Calculations with PBE, performed in VASP 6.6.1, are used to locate the biaxial strain in the (001) plane at which Gd3AlC (Pm-3m) has a density of 7.072 g/cm³, within 0.010 g/cm³. Calculations are available only at the following settings: -0.5, 0, +0.5 and +1 %.

An initial run is made at 0 %, and it gives 7.044 g/cm³.
It is well established that stretching a crystal usually lowers its density. As the current result was too low, the setting -0.5 % was the sensible next choice, and it returned 7.098 g/cm³.
The target of 7.072 g/cm³ lies between the results for -0.5 % and 0 %, two settings that sit next to each other, and both fall outside the tolerance. The better of them is -0.5 %, with 7.098 g/cm³. Were a setting between them available, linear interpolation indicates it would lie near -0.26 %.